Using PBEsol in VASP, we seek the biaxial strain in the (0001) plane for which the minimum direct gap of ZnSiN2 (R3m) comes to 0.709 eV, allowing a tolerance of 0.010 eV. Because the runs could be performed only at -2.4, -1.6, -0.8 and 0 %, the search for the wanted value is restricted to these settings.

The search opens with a run at 0 %, which gives 0.684 eV.

With the first run at a limit of the range and its value too low, the search could move in one direction only. It turned next to −0.8 %, and the result was 0.749 eV. Between −0.8 % and 0 %, two neighbouring settings, the result crosses 0.709 eV, but neither value is close enough to count. The best available is 0 %, which gives 0.684 eV. Interpolating linearly between the two suggests that the target would be met at about −0.31 %.